# Finding the biaxial strain in the (10-10) plane that gives BN (wurtzite) the right mean nearest-neighbour distance

The aim here is to find the biaxial strain in the (10-10) plane at which the mean nearest-neighbour distance of BN (wurtzite) reaches 1.5599 Å, within 0.0002 Å. Calculations with PBEsol in VASP provide the answer. Because runs can only be performed at -0.8, 0, +0.8 and +1.6 %, the question comes down to choosing among these settings.

The first run, at +1.6 %, gives 1.5610 Å.

So far the result is too high. Physics offers a guide here: stretching a crystal usually moves its atoms apart. Following that hint, the next run uses +0.8 % and yields 1.5606 Å.

On a linear estimate, the target lies at about −0.60 %. The nearest setting that can be used is −0.8 %, and it gives 1.5518 Å.

The runs at −0.8 % and +0.8 % fall on either side of the target, so the next one goes to 0 %, between them, giving 1.5600 Å.

With that, the target of 1.5599 Å is met within the tolerance, and four runs turned out to be enough.